Using GPAW with PBE, candidates from 12 crystals of four elements are calculated one by one until one has a net spin moment per atom of 0.40 μB within 0.02 μB. Relaxation of the structures had been done with PBEsol ahead of these runs.

From earlier calculations, each candidate has a known density of states near the Fermi level:

| candidate | structure | DOS within 0.2 eV of the Fermi level (states/eV per atom) |
|---|---|---|
| FeCo2NiB2 | Fmm2 | 1.006 |
| AlCoNiPt | Pmmm | 1.008 |
| LaCoPtSi2 | I-4m2 | 0.549 |
| VTl2CS | P-6m2 | 0.562 |
| Ti2Sn2Pb3C3 | P3m1 | 0.727 |
| CaCoNiAs2 | I-4m2 | 0.737 |
| FeCoCuPd | Pmmm | 0.791 |
| CaMnFeAs2 | I-4m2 | 0.646 |
| CrPb2TeSe2 | P3m1 | 0.309 |
| Mn2CuAgSb2 | P-4m2 | 0.523 |
| V2Sb2P3Cl3 | Pmm2 | 0.630 |
| VPb2SbO6 | Amm2 | 0.293 |

Guiding the choice is a trend from earlier results for crystals of four elements: those with a higher density of states near the Fermi level mostly have a larger net spin moment per atom. The first candidate is CaMnFeAs2, and its net spin moment per atom comes out as 0.52 μB. Too high. Turning to a lower density of states near the Fermi level, the next candidate is VTl2CS (0.562 states/eV per atom), which gives 0.17 μB. Drawing a straight line through the last two points suggests a density of states near the Fermi level of roughly 0.617 states/eV per atom, so V2Sb2P3Cl3 (0.630 states/eV per atom) is next. It gives 0.39 μB. This crystal is the one sought, matching 0.40 μB. The search ends after three runs.